**Memo: minimum direct gap requirement and candidate selection among crystals of space group Pm**

This memo reports a search among 8 crystals of space group Pm for one with a minimum direct gap of 1.1 eV, to within 0.1 eV. Candidates are calculated one after another with r2SCAN+D3(BJ) using GPAW 26.7.0.

From earlier calculations, the volume per atom of each candidate is:

```
candidate,volume per atom (Å³)
Al8Te3Se3S2,26.464
GeSnSe2S2,22.845
W4Se3S5,18.932
In8Te3Se3S2,30.851
ZrSeS2,22.035
ZrPtSe2S2,21.925
MgSnO2,15.664
Mo2SeS3,18.435
```

Within crystals of space group Pm, the volume per atom and the minimum direct gap have tended to move in opposite directions: those with a larger volume per atom mostly have a smaller minimum direct gap. This informs the choice.

Starting with GeSnSe2S2 gives a minimum direct gap of 0.7 eV. With the result too low, the search moves to Mo2SeS3, whose volume per atom is 18.435 Å³, a smaller value. It yields 1.6 eV. Linear estimate from the last two results: a volume per atom of about 20.885 Å³. The closest candidate left is ZrPtSe2S2, at 21.925 Å³, which yields 0.9 eV. Since the result falls short, W4Se3S5 is chosen for its smaller volume per atom of 18.932 Å³. Result: 1.5 eV. After four runs, the search ends without a candidate. The guiding rule and the data collected place the required volume per atom between 18.932 Å³ and 21.925 Å³, and no remaining untried candidate lies there. Closest result: ZrPtSe2S2, with 0.9 eV.